Target: a mean nearest-neighbour distance of 2.201 Å for Y2PF3 (Cmmm), to within 0.002 Å. Variable: pressure. Calculations: PBEsol, GPAW 26.7.0. Calculations are available only at 0, 2, 4 and 6 GPa.

Run 1: 0 GPa, result 2.249 Å.
It is known that pressure usually brings the atoms closer together. As the value so far is too high, the search continued with 4 GPa. The result was 2.216 Å.
A straight line through the last two runs reaches the target at about 5.8 GPa. The nearest available setting is 6 GPa, which gives 2.201 Å.
This satisfies the tolerance for the target value 2.201 Å, and the search ends after three runs.